# Finding the pressure at which FeC5O5 (C2/c) reaches a given volume per atom

Consider FeC5O5 (C2/c). Calculations with rVV10 in the unnamed code are used to find the pressure at which its volume per atom equals 15.131 Å³, to within 0.100 Å³. The setting cannot be varied freely here, because results can be obtained at 0, 1, 2 and 3 GPa and at no other values.

At 2 GPa, the starting point, the result is 13.503 Å³. At this stage the value is too low. It is known that pressure lowers the volume per atom, and so the setting 1 GPa should bring the value closer to the target. The run gives 14.126 Å³. If the last two results are joined by a straight line, the target falls at about −0.6 GPa. We calculate at 0 GPa, the available setting nearest to it, and get 15.154 Å³. The result is within the tolerance of the target, so we stop here, having made three runs.